Surface energy as a criterion for choosing among films with (110) faces

Among 12 films with (110) faces, one is sought whose surface energy equals 0.657 J/m² to within 0.070 J/m². Candidates are calculated in turn with PET-OMat-S, using UPET 0.3.1. Listed below is the mean nearest-neighbour distance of each candidate, as found in earlier calculations.

| candidate | crystal structure | film | mean nearest-neighbour distance (Å) |
|---|---|---|---|
| Al2Ru(110) | antifluorite | 4.1 Å | 2.46 |
| Ga2Au(110) | antifluorite | 11.0 Å | 2.66 |
| ZrNbCN(110) | P4/mmm | 4.5 Å | 2.16 |
| WMo(110) | Cmme | 5.1 Å | 2.50 |
| FeNi3B2(110) | Fmm2 | 7.2 Å | 2.02 |
| FeNi5(110) | Pmmm | 8.0 Å | 2.46 |
| MgNiBi(110) | half-Heusler | 8.9 Å | 2.61 |
| ZrHfCN(110) | P4/mmm | 4.6 Å | 2.18 |
| AlFe(110) | CsCl type | 8.1 Å | 2.52 |
| Fe(110) | bcc | 5.9 Å | 2.45 |
| GdScSi2(110) | Amm2 | 8.4 Å | 2.62 |
| Fe5Ni4Pt(110) | P4/mmm | 7.2 Å | 2.48 |

Earlier results for films with (110) faces show that those with a larger mean nearest-neighbour distance mostly have a lower surface energy. This guides the choice of candidates. The first candidate is MgNiBi(110), for which the surface energy comes out as 0.786 J/m². The value lies above the target. The search therefore turns to Ga2Au(110), whose mean nearest-neighbour distance of 2.66 Å is larger, and obtains 0.646 J/m². The search thus ends with this crystal, whose value matches the target of 0.657 J/m² within the tolerance.